Target: a maximum zone-centre phonon frequency without LO shift of 839.8 cm⁻¹ ± 2.0 cm⁻¹ for BP (wurtzite). Parameter varied: pressure. Method: PBEsol, the unnamed code. Calculations can be carried out at the following settings only: 0, 2.5, 5, 7.5 and 10 GPa.

At 0 GPa the first result is 807.7 cm⁻¹. Since the result at the extreme setting was already too low, the search continues on the one remaining side with 5 GPa, which gives 830.5 cm⁻¹. On a linear estimate the target lies at about 7.0 GPa. Of the settings available, 7.5 GPa is nearest. It gives 841.2 cm⁻¹. With this result inside the tolerance, the search is concluded.